### GaBPN (P3m1): adjusting the biaxial strain in the (0001) plane to match a given minimum direct gap

Here is a search problem. For GaBPN (P3m1), at which biaxial strain in the (0001) plane does the minimum direct gap come to 1.31 eV within 0.02 eV? The runs use G0W0@PBE in VASP 6.6.1. A relaxation with PBEsol provided the crystal structures for these calculations. The available settings are limited to 0, +1.2, +2.4 and +3.6 %.

At 0 %, the first calculation gives 1.52 eV.

We began at one end of the range and got a value above the target. The search can only continue in one direction now. Trying +2.4 % gives 1.37 eV.

The last two runs define a straight line that meets the target at around +3.4 %. At +3.6 %, the closest setting, we get 1.27 eV.

No setting meets the target. The neighbouring settings +2.4 % and +3.6 % give results on either side of 1.31 eV, yet both miss the tolerance. Of the two, +3.6 % comes closest with 1.27 eV. Drawing a straight line between them, we would expect the target at about +3.1 %.